Setting the density of RuSi (P2_13) by varying the biaxial strain in the (111) plane

For RuSi (P2_13), we look for the biaxial strain in the (111) plane that brings the density to 8.325 g/cm³, within 0.010 g/cm³. The runs are done with PBEsol in the unnamed code. Runs can only be done at -0.75, 0, +0.75 and +1.5 %. Nothing in between is available.

Starting at +1.5 %, the calculation returns 8.146 g/cm³. We know that stretching a crystal usually lowers its density. With the value so far too low, the next setting to try is +0.75 %. It gives 8.232 g/cm³. Joining the last two results by a straight line gives about -0.06 % for the target. At 0 %, the nearest setting, the result is 8.318 g/cm³. The target of 8.325 g/cm³ is met within the tolerance, and the search finishes after three runs.